# Finding a crystal with a chosen maximum zone-centre phonon frequency without LO shift among crystals of three elements

We have 11 crystals of three elements and want one whose maximum zone-centre phonon frequency without LO shift is 359.9 cm⁻¹, give or take 20.0 cm⁻¹. We calculate the maximum zone-centre phonon frequency without LO shift for one candidate after another with PET-OMAD-S in UPET 0.3.1. The table below collects the volume per atom of each candidate, as earlier calculations give it.

```
candidate,structure,volume per atom (Å³)
YGa2N3,Immm,11.18
ScNbGa4,F222,16.87
CuSiP2,I-42d,17.46
Al2CoNi,P4/mmm,11.50
Li2BrCl,P4/mmm,18.09
Ta3WSe8,Cmmm,22.08
Sc5InN6,P-3m1,11.38
K5Br2Cl3,R-3m,32.23
Ga3In2P5,Imm2,22.10
Sn2Se3S,Fmm2,23.90
B3P2N,Imm2,9.52
```

Here the volume per atom helps us. For crystals of three elements, earlier results show that a larger volume per atom mostly means a lower maximum zone-centre phonon frequency without LO shift, so we pick candidates accordingly.

We begin with Ta3WSe8 and get 293.0 cm⁻¹. Too low. We move to a smaller volume per atom and take Li2BrCl, whose volume per atom is 18.09 Å³. It gives 275.6 cm⁻¹. That goes against the rule of thumb: Li2BrCl takes us away from the target. Clearly volume per atom isn't the whole story, so we continue. Since we're below the target, we try ScNbGa4, with its smaller volume per atom of 16.87 Å³. It gives 253.0 cm⁻¹. With ScNbGa4, we move further from the target instead of closer. So volume per atom doesn't decide everything, and we go on. Since we're below the target, we try Sc5InN6, with its smaller volume per atom of 11.38 Å³. It gives 642.4 cm⁻¹. Too high. We move to a larger volume per atom and take Al2CoNi, whose volume per atom is 11.50 Å³. It gives 373.4 cm⁻¹. So Al2CoNi is our answer, with 373.4 cm⁻¹. It takes five runs to get there.